### ZnCu2GeSe4 (I-42m): pressure required for a specified mean nearest-neighbour distance

Calculations with PBE in VASP are used to find the pressure at which ZnCu2GeSe4 (I-42m) has a mean nearest-neighbour distance of 2.39 Å, within 0.01 Å. The set of permitted settings is limited to 0, 2, 4 and 6 GPa.

The search starts at 0 GPa, where the result is 2.43 Å. 2 GPa is chosen next because the value is too high and pressure usually brings the atoms closer together. The calculation returns 2.41 Å. A straight line through the last two runs reaches the target at about 4.0 GPa. The nearest available setting is 4 GPa, which gives 2.39 Å. That lies within the tolerance, which ends the search.